Which of 12 crystals that contain phosphorus has a minimum direct gap of 5.16 eV, within 0.20 eV? We calculate the minimum direct gap with HSE06 in VASP, one candidate at a time. The structures used here come from an earlier relaxation with r2SCAN. Each candidate comes with a known mean atomic mass, listed here:

\begin{tabular}{lrr}
\hline
candidate & structure & mean atomic mass (u) \\
\hline
Sr2InPO6 & P4/mmm & 42 \\
B2AsP & P-4m2 & 32 \\
GaInP2 & P-4m2 & 62 \\
BaSrHgP2 & Cmc2\_1 & 97 \\
CsP2H5O8 & P-1 & 20 \\
CdSiP2 & P-4m2 & 51 \\
Ga8As5P3 & P2 & 64 \\
Al3As2P & Cmc2\_1 & 44 \\
BaZn2AsP & P4mm & 75 \\
Ga3Sb2P & Imm2 & 81 \\
ZnIn4P4S & R3m & 68 \\
Al4GaAsP4 & R3m & 38 \\
\hline
\end{tabular}

To choose, we use what earlier results show for crystals that contain phosphorus. Those with a higher mean atomic mass mostly have a smaller minimum direct gap.

We begin with BaSrHgP2 and get 1.04 eV. We are below the target. So we look for a lower mean atomic mass. CdSiP2, at 51 u, gives 1.31 eV. Too low. The next candidate should have a lower mean atomic mass. We choose CsP2H5O8, whose mean atomic mass is 20 u, and get 7.70 eV. From the last two results, a straight line points to a mean atomic mass of roughly 32 u. We take B2AsP, with 32 u, as the closest. It gives 2.03 eV. After four runs, the search stops here without a match. The results so far, read together with the rule that guided the search, put the wanted mean atomic mass between 20 u and 32 u. None of the untried candidates falls in that range. The closest result was for CsP2H5O8, at 7.70 eV.